Using PBE in Quantum ESPRESSO, I searched for the pressure at which ScGa3N4 (P-6m2) has a band gap of 1.16 eV, with a tolerance of 0.01 eV. Only a fixed set of settings was available for the calculations, namely 0, 1.5, 3, 4.5 and 6 GPa, so the answer has to be one of these.

I started at 0 GPa, which gives 0.89 eV. The first run used the setting at one end of the available range, and the value it gave was too low. This meant that only the settings on one side of it were left to try, so the next run used 3 GPa, which gave 1.05 eV.

A linear estimate based on the last two runs gives about 5.1 GPa. The nearest available setting is 4.5 GPa, and there the result is 1.11 eV. A straight line through the last two runs reaches the target at about 5.7 GPa. The nearest available setting is 6 GPa, which gives 1.18 eV. The search found no setting within the tolerance. The results for 4.5 GPa and 6 GPa, which are neighbours, lie on either side of the target of 1.16 eV. Of these, 6 GPa is closer, with 1.18 eV. By linear interpolation, the target would be reached at about 5.6 GPa.

A summary of each run, in the sequence in which they were made, is given in the table below.

```
pressure (GPa)  band gap (eV)
0                        0.89
3                        1.05
4.5                      1.11
6                        1.18
```